Selecting crystals that contain tellurium by degree of spin polarisation near the Fermi level

For 11 crystals that contain tellurium, the question is which one has a degree of spin polarisation near the Fermi level of 41.6 % within 2.0 %. Runs use PBE with GPAW 26.7.0, one crystal at a time. The geometries were relaxed with rev-vdW-DF2 prior to these calculations. The candidates and their mean atomic masses, known in advance:

| candidate | structure | mean atomic mass (u) |
|---|---|---|
| TaFeTe4 | P2/m | 125 |
| Cr2TeI2O | Pmm2 | 84 |
| VWTe3Se | P3m1 | 116 |
| Cr2TeSe | P4mm | 78 |
| VWTe2S2 | P-6m2 | 92 |
| VWTe2Se2 | P-6m2 | 108 |
| NbFeTe2Se2 | P2/m | 94 |
| NbFeTe4 | P2/m | 110 |
| Cr2TeBr2O | Pmm2 | 68 |
| VTeSe | P-6m2 | 86 |
| FeCuTeO | P4/nmm | 66 |

Earlier results for crystals that contain tellurium show that those with a higher mean atomic mass mostly have a lower degree of spin polarisation near the Fermi level. This trend guides the choice of candidates, and it applies only to crystals that contain tellurium.

The search begins with NbFeTe4, whose degree of spin polarisation near the Fermi level comes out at 31.9 %. Too low: the search moves to a lower mean atomic mass, choosing VWTe2Se2 (108 u). The result is 13.7 %. The result for VWTe2Se2 moved away from the target, against the rule of thumb, so the mean atomic mass is not all that counts. The search continues. The next candidate, VTeSe, has a lower mean atomic mass of 86 u and gives 27.2 %. The result falls short of the target. Next is Cr2TeSe, whose mean atomic mass is lower at 78 u, and it gives 42.8 %. This crystal is the one that was looked for. No further candidates are checked.